Question: at which share of Li replaced by Cu does the lattice parameter c of LiNbO3 (R3c) reach 13.8378 Å, within 0.0030 Å? We answer it with calculations using PET-OMAD-S in UPET. The available settings are 0, 7.14, 12.5 and 25 %. There are no runs at any other setting.

At 12.5 %, the result is 13.8765 Å.

Too high, and one run alone gives no direction. At 0 % the result is 13.8386 Å. That meets the target of 13.8378 Å within the tolerance, which ends the search.